Among 12 crystals of four elements, we look for one with a band gap of 5.04 eV, within 0.20 eV, calculating the band gap with HSEsol in VASP 6.6.1 for one candidate at a time. The geometries used throughout were relaxed beforehand with PBE, a different method from the one used for the properties. We start from the mean atomic mass, known in advance for all candidates:

| candidate | mean atomic mass (u) |
|---|---|
| K2LiFeF6 (P-3m1) | 25.5 |
| HfTi2GeO8 (Cm) | 39.6 |
| AlGaIn2N4 (P3m1) | 47.8 |
| ZrTiSn2O6 (Amm2) | 47.3 |
| AlInAsP (Pmm2) | 61.9 |
| MgTi2CoO6 (R3) | 27.5 |
| TaNb2VO10 (P1) | 41.3 |
| ZrHf2TiO8 (P-42m) | 52.0 |
| Al2GaInSb4 (P-4m2) | 90.7 |
| Na4MgTe2Cl2 (I4/mmm) | 49.2 |
| Cs2AgSbBr6 (Fm-3m) | 97.5 |
| Al3In3Sb4P2 (Cm) | 81.2 |

We are guided by earlier results for crystals of four elements, in which a higher mean atomic mass mostly came with a smaller band gap. Calculating HfTi2GeO8 first, we find a band gap of 3.91 eV. Being below the target, this calls for a candidate with a lower mean atomic mass. K2LiFeF6, at 25.5 u, gives 4.86 eV. This is close enough to 5.04 eV to satisfy the tolerance, and we take this crystal as the result.